**Which of the crystals of space group P-3m1 that contain tellurium reaches a given maximum zone-centre phonon frequency without LO shift**

Which of 14 crystals of space group P-3m1 that contain tellurium has a maximum zone-centre phonon frequency without LO shift of 242.48 cm⁻¹, within 5.00 cm⁻¹? This is answered by calculating the maximum zone-centre phonon frequency without LO shift of one candidate at a time, with PBEsol in VASP. Each candidate's mean atomic mass was available from the start and is listed below.

```
candidate	mean atomic mass (u)
ZnPb2Te2S	127.84
Sn2PbTe3	137.90
CdPb2Te3	151.60
HgPb2Te3	166.30
MgZn2Te3	89.64
Hf2TeN2	102.52
SrAg2Te2	111.71
Ca2MgTe3	81.21
LiSbTe2	95.97
ZnFeTe2	94.11
MgPb2TeSe2	120.71
In3Te2S	105.29
Hg3Te2Se	155.99
Pb3Te2S	151.48
```

Among crystals of space group P-3m1 that contain tellurium, earlier results suggest that the maximum zone-centre phonon frequency without LO shift mostly falls as the mean atomic mass rises. The search uses this to choose the next candidate. The first candidate is ZnPb2Te2S, and its maximum zone-centre phonon frequency without LO shift comes out as 193.43 cm⁻¹. To bring the result up, the search picks a crystal with a lower mean atomic mass: MgPb2TeSe2 (120.71 u). It gives 211.41 cm⁻¹. A linear estimate from the last two results places the target near a mean atomic mass of 108.39 u. The closest remaining candidate is In3Te2S, at 105.29 u. It gives 145.45 cm⁻¹. Against the rule of thumb, the result moved away from the target with In3Te2S. The mean atomic mass does not account for everything, so the search goes on. To bring the result up, the search picks a crystal with a lower mean atomic mass: Ca2MgTe3 (81.21 u). It gives 244.28 cm⁻¹. This crystal fits the search, and no further candidates are needed.